Strain along [100] under uniaxial stress as a control on the transverse strain of Al2Ga2B3As7 (I-4m2)

We ask at which strain along [100] under uniaxial stress the transverse strain of Al2Ga2B3As7 (I-4m2) reaches 0.253 %, within 0.050 %, and answer this with PBEsol calculations in VASP 6.6.1. Calculations are available only at the following settings: -2.4, -1.2, +1.2 and +2.4 %.

At +1.2 %, the initial run returns -0.235 %. The current value is too low, and the physics offers a clear guide here: a crystal that is stretched in one direction usually shrinks across it. Following this, the search turns to -1.2 %, where the value is 0.231 %. With the result now inside the tolerance, the search ends. It required two runs in all.